The aim is to find, among 12 films with (110) faces, one with a surface energy of 0.40 J/m² (tolerance 0.05 J/m²). Candidates are calculated one by one using PBEsol+D3 in SIESTA.

For each candidate, the mean nearest-neighbour distance is already known from earlier calculations and is given here.

```
candidate,crystal structure,film,mean nearest-neighbour distance (Å)
AlAs(110),zinc blende,22.3 Å,2.4544
Zn2CdO3(110),Cmc2_1,10.1 Å,1.9689
ZnS(110),zinc blende,9.6 Å,2.2905
RbI(110),CsCl type,18.5 Å,3.7548
In2Ge2O7(110),C2/m,10.6 Å,1.8495
K2Zn6O7(110),P4_2/mnm,7.7 Å,2.0027
CdTe(110),zinc blende,18.4 Å,2.7744
RbCl(110),CsCl type,11.0 Å,3.3278
Sn2IF3(110),Cmcm,4.1 Å,2.3191
ZnO(110),zinc blende,4.8 Å,1.8993
ZnF2(110),rutile,13.6 Å,1.9843
GaCuSe2(110),I-42d,4.0 Å,2.3700
```

Among films with (110) faces, a larger mean nearest-neighbour distance has mostly gone with a lower surface energy in earlier results. The search used this as a guide.

Starting with K2Zn6O7(110), the calculated surface energy is 1.49 J/m².

To bring the value down, a candidate with a larger mean nearest-neighbour distance is needed. RbI(110), whose mean nearest-neighbour distance is 3.7548 Å, gives 0.28 J/m².

With the result too low, the next choice is RbCl(110), which has a smaller mean nearest-neighbour distance (3.3278 Å). The calculation gives 0.39 J/m².

As this is close enough to the target of 0.40 J/m², no further crystals were examined.